We have 12 crystals that contain selenium and want one with a maximum zone-centre phonon frequency without LO shift of 292.64 cm⁻¹, within 8.00 cm⁻¹. The maximum zone-centre phonon frequency without LO shift is calculated for one candidate at a time, with PBE+D3(BJ) using the unnamed plane-wave code.

Earlier calculations already give the bulk modulus of each candidate, as listed in the table below.

| candidate | structure | bulk modulus (GPa) |
|---|---|---|
| Zr2Se3S | P3m1 | 36.8 |
| BiSbTe2Se | P2_1/m | 35.8 |
| TiSnSeS3 | P3m1 | 38.7 |
| Ga4Te2SeS | P3m1 | 29.8 |
| In8TeSe6S | R3m | 25.6 |
| TiPtSe2S2 | P2/m | 41.7 |
| InSe | P-6m2 | 27.0 |
| Ga4TeSeS2 | P3m1 | 31.2 |
| ReWSeS3 | P3m1 | 51.2 |
| Hf2Se3S | P3m1 | 36.8 |
| GaIn3Se3S | Pm | 28.6 |
| Mo2Se3S | P-3m1 | 56.9 |

Among crystals that contain selenium, earlier results show a general pattern: where the bulk modulus is higher, the maximum zone-centre phonon frequency without LO shift is mostly higher as well. This helps guide the search.

1. Our first choice is TiSnSeS3, and its maximum zone-centre phonon frequency without LO shift turns out to be 364.15 cm⁻¹.
2. This is above the target. A lower bulk modulus should help. Ga4Te2SeS has a bulk modulus of 29.8 GPa, and its result is 294.28 cm⁻¹.

Since the result lies within the tolerance of the target, this is the crystal we were searching for.